Here we search among crystals. There are 9 crystals of space group F222 to choose from. We want a shear modulus of 41 GPa (within 3 GPa). Each calculation uses UPET 0.3.1 with PET-OMat-S and covers one candidate.

Before we start, here is the formation energy of each candidate, taken from earlier calculations.

| candidate | formation energy (eV/atom) |
|---|---|
| TiNiSi4 | −0.214 |
| ScNbSi4 | −0.450 |
| ZnCdP4 | −0.143 |
| TaNbSi4 | −0.511 |
| ZnCdSb4 | 0.016 |
| TiTaSi2Ge2 | −0.400 |
| ZnCdAs4 | −0.063 |
| ZnCdBi4 | 0.123 |
| ZrTiSi2Ge2 | −0.474 |

Here a rule from crystals of space group F222 helps. As the formation energy goes up, the shear modulus mostly goes down in these crystals. We choose accordingly.

We start with ScNbSi4. The result is 90 GPa. Since the value exceeds the target, the next candidate should have a higher formation energy. This is TiNiSi4, at −0.214 eV/atom, which yields 39 GPa. That is our crystal. In total we made two runs.